## The biaxial strain in the (0001) plane required for a given mean nearest-neighbour distance of ZrHf5N6 (P-6m2)

The question considered here is at which biaxial strain in the (0001) plane the mean nearest-neighbour distance of ZrHf5N6 (P-6m2) reaches 2.234 Å, to within 0.002 Å. It is answered by calculations with PBEsol in GPAW. Only the settings -3, -2, -1 and 0 % are accessible to calculation.

The initial run is made at 0 %. It gives 2.256 Å.

The next run uses -2 % and gives 2.235 Å. This setting was chosen because the value so far was too high, and stretching a crystal usually moves its atoms apart. This value lies within the tolerance, so no further runs are needed.